We look for the biaxial strain in the (0001) plane that brings the elastic constant C12 of B2SbP (R3m) to 40 GPa. A deviation of 1 GPa is allowed. The method is PBEsol, in Quantum ESPRESSO 7.5. The choice of setting is limited to 0, +1, +2 and +3 %.

At +3 %, the first run gives 33 GPa. Run one used an end setting and came out too low. That leaves settings on one side only. Next is +1 %, which gives 47 GPa.

A straight line through the last two runs reaches the target at about +2.0 %. The nearest available setting is +2 %. It gives 40 GPa. This meets the target 40 GPa. No further runs are needed.